### Determination of the share of Sn replaced by Pb required for a target lattice parameter a in Sn (I4_1/amd)

The lattice parameter a of Sn (I4_1/amd) was calculated with VASP at the MS2 level for several values of the share of Sn replaced by Pb, until a value of 6.168 Å was reached within 0.020 Å. The available settings are restricted to 0, 25, 50, 75 and 100 %.

A value of 6.094 Å resulted from the initial run at 75 %. The value was too low. To establish the direction of the change, a further run was carried out at 50 %, which gave 6.022 Å.

A step in the opposite direction, to 100 %, was taken because the previous one had increased the deviation. This gave 6.154 Å. The target of 6.168 Å is thus met within the tolerance, and the search was concluded after three runs.